Calculations with PET-MAD-S 1.6 in UPET 0.3.1 were run on one candidate at a time to find which of 10 crystals that contain nitrogen had a maximum zone-centre phonon frequency without LO shift of 897.2 cm⁻¹, within 10.0 cm⁻¹. The candidates and their known mean atomic mass were as follows.

```json
[
  {"candidate": "Y6ScAlN8", "structure": "P2/m", "mean atomic mass (u)": 44.8},
  {"candidate": "AlRuN2", "structure": "R-3m", "mean atomic mass (u)": 39.0},
  {"candidate": "Lu4PN3", "structure": "Pm-3m", "mean atomic mass (u)": 96.6},
  {"candidate": "ZrSi2Ge3N8", "structure": "C2", "mean atomic mass (u)": 34.1},
  {"candidate": "ZrMo2N3", "structure": "P-6m2", "mean atomic mass (u)": 54.2},
  {"candidate": "AlB3P2N2", "structure": "Amm2", "mean atomic mass (u)": 18.7},
  {"candidate": "TaWMoN3", "structure": "Amm2", "mean atomic mass (u)": 83.8},
  {"candidate": "Hf2VN3", "structure": "P-3m1", "mean atomic mass (u)": 75.0},
  {"candidate": "Al3SbAsN", "structure": "P3m1", "mean atomic mass (u)": 48.6},
  {"candidate": "AlGaIn2N4", "structure": "Cm", "mean atomic mass (u)": 47.8}
]
```

Candidates were picked using a trend seen in earlier results for crystals that contain nitrogen, where those with a higher mean atomic mass mostly showed a lower maximum zone-centre phonon frequency without LO shift. For the first candidate, AlRuN2, the calculated maximum zone-centre phonon frequency without LO shift was 734.2 cm⁻¹. Being too low, the value called for a crystal with a lower mean atomic mass. AlB3P2N2, at 18.7 u, was chosen and gave 896.9 cm⁻¹. AlB3P2N2 reached the target of 897.2 cm⁻¹ with a result of 896.9 cm⁻¹.